## Data for crystals of space group I4/mcm: locating a given band gap

The aim is to find which of 11 crystals of space group I4/mcm has a band gap of 3.012 eV, to within 0.200 eV. The band gap is calculated with mBJ in VASP, one candidate at a time. All crystal structures were relaxed beforehand with r2SCAN.

The table below gives the known mean atomic mass of each candidate.

| candidate | mean atomic mass (u) |
|---|---|
| GaInSe2 | 85.6 |
| TlTe | 166.0 |
| BaZrO3 | 55.3 |
| InTlTe2 | 143.6 |
| SrSnO3 | 50.9 |
| SrHfO3 | 62.8 |
| CaTiO3 | 27.2 |
| GaBiO3 | 65.3 |
| SrTiO3 | 36.7 |
| TlS | 118.2 |
| TlBiSe2 | 142.8 |

Among crystals of space group I4/mcm, a higher mean atomic mass has mostly gone with a smaller band gap in earlier results, and the choice of candidates is guided by this. First, TlBiSe2 is calculated, giving a band gap of 0.744 eV. Since the result falls short of the target, GaInSe2 is chosen next for its lower mean atomic mass of 85.6 u. Its value is 0.227 eV. This goes against the rule of thumb: GaInSe2 lies further from the target, showing that mean atomic mass is not the whole story. The search goes on. Since the result falls short of the target, CaTiO3 is chosen next for its lower mean atomic mass of 27.2 u. Its value is 3.267 eV. Joining the last two results by a straight line gives a mean atomic mass of about 32.1 u for the target. SrTiO3, with 36.7 u, is the closest of those remaining and gives 2.907 eV. This crystal matches the target within the tolerance and is the one sought.